Tuning the density of Zn5CdS6 (P3m1) through the biaxial strain in the (0001) plane

The aim of this part of the work was to locate the biaxial strain in the (0001) plane for which the density of Zn5CdS6 (P3m1) equals 3.97 g/cm³ within a tolerance of 0.01 g/cm³. The calculations were carried out with PBE in VASP 6.6.1. Since runs are possible only at 0, +1, +2 and +3 %, the answer is restricted to these values.

The search started from 0 %, which gives a value of 4.14 g/cm³. It is known that stretching a crystal usually lowers its density. As the current result was too high, this pointed to +2 % as the next setting, and the run there gave 4.03 g/cm³. From a linear estimate through the previous two runs, the target should lie at about +3.1 %. The closest setting that can be used is +3 %, and it gives 3.97 g/cm³. The result is thus within the tolerance, and the search concluded after three runs in total.